Here is how I searched 15 crystals that contain silicon for a density of 2.5 g/cm³, to within 0.3 g/cm³. Each candidate was calculated separately with PBEsol in VASP. These are the candidates, each with its known mean atomic mass:

```
candidate   structure  mean atomic mass (u)
Ti2CoWSi4          Pm                 56.36
Si8Ge7C         F-43m                 46.57
NbIr2MoSi2     Pmc2_1                104.91
Hf3SiO8         I-42m                 57.63
AlMoSi         P3_212                 50.34
SiC3             Imm2                 16.03
Pt2SiO4        spinel                 68.89
ZnAg2SiSO3         Pc                 48.66
LaTiSi2        Pmn2_1                 60.74
Si4Ge              C2                 36.99
Si7C            I-42m                 26.08
Ti3VSi3Ge          Pm                 43.93
Ti2SiGe          Pmma                 49.11
Co8SiGe3         Imm2                 59.79
HfW2Si6          C2/m                 79.41
```

I chose with one rule in mind: for crystals that contain silicon, earlier results show the mean atomic mass and the density mostly rise together, so a higher mean atomic mass points to a higher density.

1. First up was Si4Ge, at 3.0 g/cm³.
2. The result exceeded the target, and a candidate with a lower mean atomic mass was chosen, Si7C at 26.08 u. This gave 2.5 g/cm³.

So this is the crystal I was looking for, and I stopped after two runs.